In this example we had 9 crystals that contain magnesium and wanted to find one with a mean nearest-neighbour distance of 2.43 Å, within 0.03 Å. We calculated the mean nearest-neighbour distance with PET-OMAD-S+D3(BJ) in UPET 0.3.1, one candidate at a time.

We already had the mean atomic mass of all candidates, as shown in the table below.

```
candidate  structure  mean atomic mass (u)
MgCdTe2        I-42d                    98
Mg3ZnO4         Cmmm                    25
MgCdS2         I-42d                    50
MgCdSe2        I-42d                    74
MgSnN2          P3m1                    43
Mg2SiSnN4         Pm                    31
MgIn2GeO6      P-6m2                    42
Mg5Te3Se2      I-4m2                    66
MgCdCl4         C2/m                    46
```

We used a trend seen in earlier results for crystals that contain magnesium: those with a higher mean atomic mass mostly had a larger mean nearest-neighbour distance. This guided which candidate we picked.

The search started with MgCdSe2. The calculation gave 2.56 Å.

We were above the target. Following the rule of thumb, we tried Mg5Te3Se2, whose mean atomic mass of 66 u is lower. The result was 2.64 Å.

The result for Mg5Te3Se2 moved away from the target, against the rule of thumb. So the mean atomic mass was not all that mattered. We continued the search. Since the value was too high, the next candidate needed a lower mean atomic mass. We took MgCdS2 (50 u), which gave 2.44 Å.

With 2.44 Å, MgCdS2 reached the target, so we stopped after three runs.